## On the choice of pressure that gives Ga2In6Te7S (Amm2) a desired mean nearest-neighbour distance

For Ga2In6Te7S (Amm2), the aim is to find the pressure at which the mean nearest-neighbour distance comes to 2.8382 Å within 0.0010 Å. Calculations with TPSS, carried out in VASP, settle the matter. Runs are possible at no settings other than 0, 1, 2 and 3 GPa, so the question can be answered only to within the spacing of this set.

We begin at 0 GPa, where the calculation gives 2.8535 Å.

It is known that pressure usually brings the atoms closer together. With the current value too high, this fixes the side on which the search must continue, and the run with 2 GPa returned 2.8389 Å.

The result falls within the tolerance of the target, and the search is complete after two runs.